### The biaxial strain in the (110) plane at which ZrHfSi2O8 (I-4m2) reaches a given band gap

The runs below search for the biaxial strain in the (110) plane that gives ZrHfSi2O8 (I-4m2) a band gap of 4.380 eV, allowing 0.004 eV either way. They were done with PBEsol in SIESTA. All crystal structures in this set come from an earlier relaxation with PBE. The data set contains runs for -1, -0.5, 0, +0.5 and +1 %, and for no other settings.

The first setting tried is 0 %, and the result is 4.464 eV. The value is above the target, and a single run does not show the direction to take. A second run at -0.5 % gives 4.469 eV.

That moved away from the target. The search therefore turns to +0.5 %, on the other side, which gives 4.424 eV. The last two runs define a straight line that meets the target at about +1.48 %. The nearest setting available is +1 %, where the calculation gives 4.382 eV. This is within the tolerance, and the search ends after four runs.